The aim is to find which of 12 crystals of space group Cm has a lattice parameter b of 3.544 Å, within 0.030 Å. The lattice parameter b is calculated with Tersoff in LAMMPS 22 Jul 2025, one candidate at a time. Each candidate's mean atomic mass is known beforehand and appears in the following table.

\begin{tabular}{lr}
\hline
candidate & mean atomic mass (u) \\
\hline
Si7Ge5 & 46.65 \\
Si7C & 26.08 \\
SiGe7 & 67.06 \\
Si5Ge3 & 44.79 \\
Si13Ge3 & 36.44 \\
Si3C2 & 21.66 \\
Si5C3 & 22.06 \\
Si9Ge5 & 43.99 \\
Si9C & 26.48 \\
Si5Ge & 35.51 \\
Si5Ge7 & 54.07 \\
SiGe11 & 68.92 \\
\hline
\end{tabular}

Among crystals of space group Cm, a higher mean atomic mass has mostly gone with a larger lattice parameter b in earlier results, and the search makes use of this. The first calculation is made for Si9Ge5 and yields 3.898 Å. Because the last result is too high, the search moves to a crystal with a lower mean atomic mass, namely Si7C (26.08 u). The result is 3.538 Å. This crystal meets the target of 3.544 Å within the tolerance, and the search ends after two runs.